# Picking a candidate from crystals of two elements by band gap

We are looking among 11 crystals of two elements for one with a band gap of 4.688 eV, give or take 0.200 eV. Candidates are calculated one by one with r2SCAN+D3(BJ)-ATM in the unnamed code.

Here is the mean nearest-neighbour distance of each candidate, taken from earlier calculations:

| candidate | structure | mean nearest-neighbour distance (Å) |
|---|---|---|
| SrSi2 | P6/mmm | 2.67 |
| RuSe2 | Pa-3 | 2.47 |
| BaO2 | I4/mmm | 1.88 |
| InSe | P-6m2 | 2.65 |
| Al2O3 | Pna2_1 | 1.79 |
| HfSe2 | P2_1/c | 2.66 |
| GeO2 | I-42d | 1.74 |
| ZrO2 | P2_1/c | 2.09 |
| Cu3Sn | P6_3/mmc | 2.60 |
| ZnO | rock salt | 2.13 |
| PdGe | Pnma | 2.49 |

Earlier work on crystals of two elements gives a useful rule of thumb: larger mean nearest-neighbour distance, mostly smaller band gap. That is what steers the next pick.

Our first run is on ZnO, which gives 1.601 eV. The result is below target, so a smaller mean nearest-neighbour distance is called for. GeO2 has 1.74 Å and comes out at 4.576 eV. So this is the one, and the search ends here.